### GaIn3P4 (P-43m): finding the share of P replaced by Te that gives the wanted maximum gap near the Fermi level

The task is to find the share of P replaced by Te that brings the maximum gap near the Fermi level of GaIn3P4 (P-43m) to 0.9 eV, within 0.1 eV. Calculations with SCAN in VASP 6.6.1 answer it. All structures have already been relaxed with r2SCAN, and we use them as they are. At present the workflow accepts just the settings 0, 6.25, 12.5 and 25 %.

At 12.5 %, the first calculation yields 0.7 eV. This is too low, and one run does not show which way to go, so we make a second run at 25 %. It gives 0.2 eV. A straight line through the last two runs reaches the target at about 7.5 %. The nearest available setting is 6.25 %, and it gives 0.9 eV. The value is close enough to 0.9 eV, so no further runs follow.